The aim is to identify which of 10 crystals that contain praseodymium has a bulk modulus of 173 GPa, within 5 GPa. The bulk modulus is calculated for one candidate at a time with MACE-MPA-0 in MACE. The table below lists the formation energy of the candidates, as determined in earlier calculations.

| candidate | formation energy (eV/atom) |
|---|---|
| Pr2TiAlO6 (R-3) | −3.3271 |
| PrMg3 (Fm-3m) | −0.1199 |
| PrMg2Cd (Heusler) | −0.1820 |
| PrPd2Sb2 (I4/mmm) | −0.7968 |
| PrTiSO2 (P4/mmm) | −2.5534 |
| PrCd3 (Fm-3m) | −0.3210 |
| PrMn2Ge2C (P4/mmm) | −0.3886 |
| PrB6 (Pm-3m) | −0.5003 |
| PrMgCd2 (Heusler) | −0.3392 |
| La3PrCl4O4 (I4mm) | −3.2970 |

Earlier results for crystals that contain praseodymium show that those with a higher formation energy mostly have a lower bulk modulus. This is used to guide the choice of candidates. A first calculation for PrMg3 gave a bulk modulus of 39 GPa. Being below the target, the result points to a lower formation energy. For La3PrCl4O4 (formation energy −3.2970 eV/atom), the calculation gave 70 GPa. To bring the value up, the next pick had a lower formation energy. It was Pr2TiAlO6, whose formation energy was −3.3271 eV/atom, and the result was 173 GPa. With this result inside the tolerance, the search among the crystals was concluded after three runs.